This part of the data set asks which of 12 crystals that contain indium has a formation energy of -0.687 eV/atom, within 0.080 eV/atom. The formation energy is calculated for one candidate at a time with PBEsol in VASP.

Previous calculations provide the volume per atom of each candidate. They are summarised in the table below.

```
candidate          volume per atom (Å³)
Al5InN6 (P3m1)                     11.3
In4Te2SeS (Cm)                     28.2
Sc5InN6 (P-6m2)                    13.4
AlInGe (P6_3/mmc)                  22.0
In2Ag3Sn (P4/mmm)                  20.2
Lu3InC (Pm-3m)                     21.0
Al2GaInO6 (R3)                      9.8
In2CO3 (P6_3/mcm)                  15.5
AlIn4SbAsP3 (P1)                   26.3
AlIn2Sb2P (I-4m2)                  29.6
MgIn4HgS8 (F-43m)                  22.6
AlGaIn2O6 (Imm2)                   15.8
```

Within crystals that contain indium, previous results show a link between the two properties: a larger volume per atom mostly means a higher formation energy. The next candidate is chosen with this in mind.

For the first candidate, AlIn2Sb2P, the calculation gives -0.102 eV/atom. Too high, so the next choice is MgIn4HgS8, whose volume per atom is smaller (22.6 Å³). The result is -0.676 eV/atom. This is the crystal that was looked for, found after two runs.